I am looking for the biaxial strain in the (11-20) plane at which the volume per atom of Gd2SO2 (P-3m1) comes to 17.74 Å³ (within 0.02 Å³), using CHGNet 0.3.0 in the chgnet package. I have set up calculations at 0, +0.75, +1.5 and +2.25 % only. Settings between these values are not possible.

My first calculation was at +0.75 %. The result is 17.49 Å³. The value so far was too low. Since stretching a crystal usually gives it more volume, I moved to +2.25 %, on the side this points to, and obtained 17.73 Å³. Since this is within the tolerance, no further runs were needed.